We have 8 crystals of space group R3m and want one whose mean nearest-neighbour distance is 1.98 Å, give or take 0.03 Å. We calculate the mean nearest-neighbour distance for one candidate after another with SevenNet-0+D3(BJ) in SevenNet 0.13.0. The table gives the mean atomic mass of each candidate, which we know from the start:

```
candidate,mean atomic mass (u)
ZnS,49
ZnTe,96
ScInO3,42
ZnO,41
ZnSe,72
MoTeSe,101
AuBiAsI,152
MgZn6O7,38
```

Earlier results for crystals of space group R3m show that those with a higher mean atomic mass mostly have a larger mean nearest-neighbour distance. We use that to pick which candidate to try.

We begin with ScInO3 and get 2.09 Å. Since we're above the target, we try MgZn6O7, with its lower mean atomic mass of 38 u. It gives 1.99 Å. This crystal meets 1.98 Å, and we need to look no further.